Of 9 crystals that contain indium, one is sought whose formation energy comes to -0.6419 eV/atom, within 0.0500 eV/atom. Each candidate is calculated in turn with r2SCAN+D4 in the unnamed plane-wave code.

The table lists the known mean atomic mass of every candidate.

```
candidate        mean atomic mass (u)
GaIn2P3 (P3m1)                     65
AlGa4InAs6 (R3)                    73
In2TeSe (R3m)                     109
InSe (Pnnm)                        97
La2AlInO6 (R-3)                    52
In2SeS (R3m)                       85
AlGa4InN6 (R3)                     42
Ga3InSe4 (P3m1)                    80
In2O3 (P-3m1)                      56
```

The search is guided by a trend seen in earlier results for crystals that contain indium: where the mean atomic mass is higher, the formation energy is mostly higher as well.

First comes AlGa4InN6. Its formation energy is -0.7613 eV/atom. This is too low, so the next candidate has a higher mean atomic mass: La2AlInO6, at 52 u. It gives -3.2233 eV/atom. Against the rule of thumb, La2AlInO6 moved the result away from the target. The mean atomic mass alone does not decide the outcome. To raise the result, a crystal with a higher mean atomic mass is taken: InSe (97 u). Its result is -0.6453 eV/atom. The result lies within the tolerance, so this crystal is the one sought. The search took three runs.